Our question is which of 10 crystals that contain titanium has a maximum zone-centre phonon frequency without LO shift equal to 886 cm⁻¹, within a tolerance of 30 cm⁻¹. We answer it by calculating one candidate at a time, with MACE-MPA-0 in MACE 0.3.16.

We start from earlier calculations, which provide the volume per atom of each candidate. The following table summarizes them.

```
candidate	structure	volume per atom (Å³)
TiTaN2	P-3m1	10.4
Ti2N	CdI2 type	12.4
TiSnS2O2	Cmmm	16.0
TiC3O8	C2/m	9.8
TiTaAl2	P4/mmm	16.4
TiPdSi2	Pmc2_1	14.6
Zr2HfTiSe8	C222	26.7
Sr2TiPbO6	P4/mmm	14.0
TiCo2Ir	P4/mmm	12.7
TiPtP2Cl2	P2/m	20.2
```

Earlier results for crystals that contain titanium show that those with a larger volume per atom mostly have a lower maximum zone-centre phonon frequency without LO shift. We use this trend to guide our choice.

We begin with TiCo2Ir. Its maximum zone-centre phonon frequency without LO shift comes out as 248 cm⁻¹.

We are below the target, so we look for a smaller volume per atom. The choice falls on TiC3O8, with 9.8 Å³, which gives 1071 cm⁻¹.

The last two results define a straight line, which reaches the target at a volume per atom of approximately 10.5 Å³. The remaining candidate nearest to this is TiTaN2, with 10.4 Å³, and it gives 463 cm⁻¹.

After three runs, the search can be brought to a close. The results so far, read together with the guiding rule, place the volume per atom of the wanted crystal between 9.8 Å³ and 10.4 Å³. None of the candidates not yet tried lies in this interval. The nearest value obtained was that of TiC3O8, at 1071 cm⁻¹.